We want to find, among 12 crystals that contain selenium, a crystal with a band gap of 1.03 eV, allowing 0.10 eV either way. The band gap is calculated one candidate after another with PBE in GPAW 26.7.0. Before these calculations, the structures were relaxed with PBEsol, a different method.

Each candidate is listed below together with its mean atomic mass, which is known beforehand.

```
candidate,mean atomic mass (u)
In2Sb2Te4SeS (Imm2),109.46
Mg3Zn2CdSe6 (P31m),65.83
CsYCdSe3 (Cmcm),95.19
MnCdSeS (Cm),69.59
Sn2PbTe2Se (P3m1),129.80
ZnPb3Se4 (P3m1),125.36
Mg3SeO6 (R-3),24.79
MgCd5Se3S3 (Pm),76.62
SiSe2 (I-42d),62.01
AgSe (zinc blende),93.42
FeTeSe (Pmn2_1),87.47
Sn4Te3SeS4 (R3m),88.74
```

For crystals that contain selenium, earlier results indicate that mean atomic mass and band gap mostly run against each other. A higher mean atomic mass tends to mean a smaller value of band gap, and we let this steer the search.

For Sn2PbTe2Se, our first candidate, the result is 0.19 eV.

Since the result is too low, we choose In2Sb2Te4SeS, whose mean atomic mass of 109.46 u is lower. The calculation gives 0.00 eV.

This time the rule of thumb fails: In2Sb2Te4SeS lies further from the target than before, so the mean atomic mass cannot be all that counts. The search continues. We are below the target and therefore move to a lower mean atomic mass. For MgCd5Se3S3, at 76.62 u, we find 1.04 eV.

This is the crystal we were looking for, and it took three runs to find it.